## Which pressure gives the wanted lattice parameter b for RbIn2AgBr8 (P-1)

This search looks for the pressure that gives RbIn2AgBr8 (P-1) a lattice parameter b of 7.1618 Å. The tolerance is 0.0100 Å. Each run uses PBEsol in VASP 6.6.1. The search is limited to 0, 1, 2 and 4 GPa. Runs cannot be made at any other setting.

The first run is at 0 GPa. It gives 7.3141 Å.

So far the result is too high. Since pressure usually shortens the lattice parameters, the search moves to 1 GPa. That run gives 7.2367 Å.

The last two runs define a straight line. It meets the target near 2.0 GPa. The run is made at 2 GPa, the nearest setting, and gives 7.1680 Å.

This is within the tolerance. The search ends.